### Screening crystals that contain indium for a particular effective electron mass

The task is to find, among 9 crystals that contain indium, one whose effective electron mass equals 0.30 mₑ to within 0.01 mₑ. Candidates are calculated one after another with LDA, using CP2K. The atomic positions and cell shapes come from a prior relaxation at the r2SCAN level.

For each candidate, the band gap is already known from previous calculations:

| candidate | band gap (eV) |
|---|---|
| YScInN3 (Cm) | 0.905 |
| Al4Ga3InN8 (Cm) | 2.146 |
| ScIn5N6 (P31m) | 0.665 |
| ScIn2BN4 (C2/m) | 0.403 |
| Al2Ga2InN5 (Imm2) | 1.543 |
| MgAlInO4 (R3m) | 2.503 |
| Al2Ga2InP5 (Imm2) | 1.332 |
| ScIn3N4 (Pm) | 0.708 |
| GaInP2 (P-4m2) | 0.672 |

In crystals that contain indium, as earlier calculations show, a larger band gap mostly coincides with a larger effective electron mass. The search takes this tendency as its guide.

The first calculation, for Al2Ga2InN5, yields 0.20 mₑ. With the value below the target, Al4Ga3InN8 is chosen for its larger band gap of 2.146 eV. Its result is 0.24 mₑ. Too low, then. Moving to a larger band gap leads to MgAlInO4 (2.503 eV), for which the calculation returns 0.30 mₑ. The result identifies this crystal as the one sought, which concludes the search.